Selecting from crystals of four elements a crystal with a wanted Young's modulus

Exercise: which of 8 crystals of four elements has a Young's modulus of 93.3 GPa, within 7.0 GPa? The Young's modulus is calculated with PBE+D3(BJ)-ATM in the unnamed plane-wave code, one candidate at a time. Below, mean nearest-neighbour distance for each candidate, taken from earlier calculations.

| candidate | structure | mean nearest-neighbour distance (Å) |
|---|---|---|
| ZrTiSe2S2 | P3m1 | 2.530 |
| Ba2ZrHfO6 | P4/mmm | 2.269 |
| Ba2ZrSnO6 | P4/mmm | 2.252 |
| AlGaIn2Se6 | P-6m2 | 2.574 |
| AlGaIn2S6 | P-6m2 | 2.436 |
| AlGaIn2O6 | P-6m2 | 1.974 |
| Ga2In2AsP3 | Cmm2 | 2.440 |
| Al2In2AsP3 | Cmm2 | 2.433 |

Earlier results for crystals of four elements show that a larger mean nearest-neighbour distance mostly goes with a lower Young's modulus. This guides the choice. We start with Ba2ZrHfO6: 244.8 GPa. Since the value is too high, AlGaIn2Se6 follows, its mean nearest-neighbour distance being larger at 2.574 Å. It yields 52.0 GPa. A linear estimate places the target at about 2.509 Å in mean nearest-neighbour distance. Of the remaining crystals, ZrTiSe2S2 (2.530 Å) is nearest. Result: 62.5 GPa. By a straight line through the last two points, the target needs a mean nearest-neighbour distance near 2.401 Å. Al2In2AsP3, with 2.433 Å, is closest among the rest and yields 93.7 GPa. The search ends here: this crystal is the one sought, after four runs.